Which biaxial strain in the (100) plane gives Zn2CdHgS4 (Cm) the minimum direct gap I wanted

Here the goal is a minimum direct gap of 1.820 eV for Zn2CdHgS4 (Cm), to within 0.009 eV, by adjusting the biaxial strain in the (100) plane. I did the calculations with HSE06@PBE in GPAW. For the structures I used PBEsol relaxations done in advance, with a different method from the one used here. The only settings I can do runs at are -3, -2, -1 and 0 %.

First I tried -2 %. That gives 1.838 eV. This is above the target, but one run isn't enough to know where to go, so the second run was at -1 %, giving 1.866 eV. Linearly, the last two runs point to about -2.6 %. I used -3 %, the nearest available setting, which comes out at 1.795 eV. The target of 1.820 eV lies between the results for -3 % and -2 %, which are neighbouring settings, but neither result is within the tolerance. The closer one is -2 %, with 1.838 eV. A straight line between the two results reaches the target at about -2.4 %.

If it helps, all the runs mentioned above are collected below, oldest first.

| strain (%) | minimum direct gap (eV) |
|---|---|
| -2 | 1.838 |
| -1 | 1.866 |
| -3 | 1.795 |